### GaAlAs2 (P-4m2): the pressure at which a target volume per atom is reached

The question is at which pressure the volume per atom of GaAlAs2 (P-4m2) reaches 22.692 Å³, within 0.040 Å³. It is answered by PBEsol calculations in GPAW 26.7.0. Runs can be performed at the following settings only: 0, 1, 2 and 3 GPa.

At 0 GPa, a value of 22.999 Å³ is found in the first run. It is known that pressure lowers the volume per atom. With the current value too high, the search was therefore moved to 2 GPa, which gave 22.401 Å³. The last two runs are joined by a straight line, which meets the target at about 1.0 GPa. The nearest setting, 1 GPa, gives 22.689 Å³. The target of 22.692 Å³ is reached within the tolerance. No further settings were tried.